Question: at which biaxial strain in the (0001) plane does the volume per atom of GaSe (P6_3/mmc) reach 24.05 Å³, within 0.09 Å³? We answer this with PBE+D3(BJ) calculations in GPAW. Runs can be done at -2.4, -1.2, 0, +1.2 and +2.4 % and nowhere else. Any answer has to come from one of these settings.

Starting point: 0 %. This gives 24.65 Å³. The search stands at a value that is too high. It is known that stretching a crystal usually gives it more volume. Following that, the next setting is −2.4 %. It gives 23.78 Å³.

A straight line through the last two points hits the target near −1.7 %. Running at −1.2 %, the closest setting, gives 24.22 Å³. None of the available settings hits the target of 24.05 Å³. It sits between the results for the adjacent settings −2.4 % and −1.2 %. Both are outside the tolerance. Of the two, −1.2 % is closer, with 24.22 Å³. Linear interpolation reaches the target at about −1.7 %.